At what biaxial strain in the (100) plane does the volume per atom of Co2PdPtO4 (C2/m) reach 9.7 Å³, to within 0.1 Å³? We answer this with calculations using PBEsol in CP2K 2026.2. The settings at which a run can be made are -3, -1.5, 0, +1.5 and +3 %, and none besides.

We begin at -1.5 % and obtain 9.9 Å³.

As the current value is too high and stretching a crystal usually gives it more volume, the search moves to -3 %. This gives 9.7 Å³.

That result is close enough to the target of 9.7 Å³, and the search ends after two runs.